Crystals of space group P2_1/m with a specified Debye temperature

Which of the 9 crystals of space group P2_1/m has a Debye temperature of 454 K, to within 10 K? Calculations with PET-OMat-S in UPET answer this, taking one candidate at a time.

Values of mean atomic mass, already known for all candidates, are as follows.

\begin{tabular}{lr}
\hline
candidate & mean atomic mass (u) \\
\hline
RuRe3 & 164.93 \\
AlBiS3 & 66.43 \\
CoPtB2 & 68.91 \\
NbNi6Mo & 67.63 \\
WMoSi4 & 65.36 \\
CoNiB2 & 34.81 \\
CoPdB2 & 46.74 \\
ZrHfTaN3 & 82.11 \\
Co2NiIr & 92.19 \\
\hline
\end{tabular}

Rule from earlier results, limited to crystals of space group P2_1/m: a higher mean atomic mass mostly goes with a lower Debye temperature. This rule guides the choice. CoPtB2 is calculated first. Its Debye temperature is 355 K. Too low. Next: CoNiB2, with a lower mean atomic mass (34.81 u). Result: 683 K. A linear estimate gives about 58.62 u for the mean atomic mass required. Among the candidates not yet calculated, WMoSi4 is closest at 65.36 u. Its result is 617 K. The result exceeds the target. The next candidate has a higher mean atomic mass: NbNi6Mo (67.63 u), giving 448 K. This crystal is the one sought, and the search ends after four runs.